The aim is to find which of 8 sheets that contain bismuth has an electron affinity of 4.51 eV, to within 0.02 eV. The electron affinity is calculated with PBE+D3 in SIESTA 5.4.2, one candidate at a time. Previous calculations give the mean nearest-neighbour distance for each of the candidates. These values are set out in the table that follows.

```
candidate                        form  mean nearest-neighbour distance (Å)
LaBiS2O                  single layer                                2.540
BiSbTe3                      2 layers                                3.099
Bi2Te2Se      turned 180°, Te over Te                                3.085
CdBiClO2                 single layer                                2.268
Bi2Sb2Te3Se3                 2 layers                                2.942
InBiBr6                  single layer                                2.765
Bi2S3           turned 180°, S over S                                2.815
BiBr3                    single layer                                2.917
```

Previous work on sheets that contain bismuth shows that a larger mean nearest-neighbour distance usually goes with a larger electron affinity. Within sheets that contain bismuth, this serves as a guide when choosing which candidate to calculate.

For BiBr3, the first candidate, the electron affinity comes out at 4.29 eV. This is too low, so the next candidate has a larger mean nearest-neighbour distance: Bi2Te2Se, with 3.085 Å. It gives 4.52 eV. This crystal matches the target within the tolerance and is the one sought.